## Search among crystals that contain lanthanum for a target bulk modulus

Which of 14 crystals that contain lanthanum has a bulk modulus of 169.74 GPa, within 5.00 GPa? The bulk modulus is calculated with PET-OMat-S in UPET, one candidate at a time.

From earlier calculations, the candidates have the following values of volume per atom.

| candidate | volume per atom (Å³) |
|---|---|
| La6AlPb (P4/mmm) | 31.9 |
| LaZnAg (P-6m2) | 23.9 |
| LaAuSb2 (P4/nmm) | 26.5 |
| La2AuPt (Amm2) | 26.8 |
| LaLuH6 (R-3m) | 9.3 |
| LaTiPb4 (P6/mmm) | 29.0 |
| La3ZnTl2 (P-3m1) | 30.3 |
| LaOs3Si2 (P6/mmm) | 17.1 |
| La3InSi (Pm-3m) | 37.2 |
| CaLaAl8 (Cmmm) | 21.3 |
| LaInAs (I4_1md) | 28.5 |
| La2ZnSiO6 (P4/mmm) | 11.5 |
| La2Ag17 (R-3m) | 20.4 |
| LaMn4Ga8 (I4/mmm) | 16.1 |

Among crystals that contain lanthanum, a larger volume per atom has in earlier results mostly gone with a lower bulk modulus. The search makes use of this. The calculation for LaInAs, the first candidate, gives a bulk modulus of 43.45 GPa. Since the result is too low, La2ZnSiO6 is chosen next for its smaller volume per atom of 11.5 Å³. The result is 169.44 GPa. With the target at 169.74 GPa, this result is close enough, and the search concludes with this crystal.